### Selecting one of the crystals that contain fluorine by its band gap

We looked for a crystal with a band gap of 6.6 eV, within 0.3 eV, among 11 crystals that contain fluorine. Each candidate was calculated in turn with PBEsol in FLEUR MaX-R8.1. Relaxation of the crystal structures had been carried out earlier, with LDA. Already known for all candidates was the mean atomic mass, as shown in the following table.

```
candidate	structure	mean atomic mass (u)
BaCuSeF	P4/nmm	74.7
TaVF	Cm	83.6
SrF2	fluorite	41.9
BaCuTeF	P4/nmm	86.9
Ba2ScGaO4F2	I4/mmm	49.1
ZrClF	P6_3/mmc	48.6
Cd2HgF6	Immm	59.9
KF	rock salt	29.0
Ag2F	CdI2 type	78.2
SnClF	P6_3/mmc	57.7
LiF	rock salt	13.0
```

Earlier results for crystals that contain fluorine had shown that those with a higher mean atomic mass mostly had a smaller band gap, and this guided the choice. The first candidate was Ag2F, whose band gap came out at 0.0 eV. Since the result was too low, the search moved to KF, a crystal with a lower mean atomic mass of 29.0 u. Its value was 6.6 eV. This crystal was therefore the one sought, and the search ended after two runs.